Screening crystals of two elements for a chosen value of volume per atom

This entry records a search among 11 crystals of two elements for a volume per atom of 13.77 Å³, within 0.70 Å³. I run r2SCAN+rVV10 in VASP for one candidate at a time.

The candidates and their mean atomic masses, which are already known:

| candidate | mean atomic mass (u) |
|---|---|
| MgO (rock salt) | 20.2 |
| SnC (P6_3mc) | 65.4 |
| RuO2 (rutile) | 44.4 |
| MgTi3 (Cu3Au type) | 42.0 |
| In2O3 (R-3c) | 55.5 |
| GeTe (NiAs type) | 100.1 |
| SiGe7 (Cm) | 67.1 |
| Te2C (Pa-3) | 89.1 |
| HfS3 (P2_1/m) | 68.7 |
| Na3As (P6_3/mmc) | 36.0 |
| SnSe (P4/nmm) | 98.8 |

Earlier results for crystals of two elements show that those with a higher mean atomic mass mostly have a larger volume per atom. I use this to guide the choice. The first run, on GeTe, gives 26.89 Å³. The result is too high. Next is In2O3, whose mean atomic mass is lower at 55.5 u, and it gives 12.73 Å³. Drawing a straight line through the two most recent results, the target corresponds to a mean atomic mass of roughly 58.8 u. Of the candidates left, SnC (65.4 u) is nearest, and its result is 16.06 Å³. This entry ends the search. Judging by the computed values and the rule I followed, the target crystal would need a mean atomic mass from 55.5 u to 65.4 u. I could not find an untried candidate within those bounds. Of all results, In2O3's 12.73 Å³ was the closest.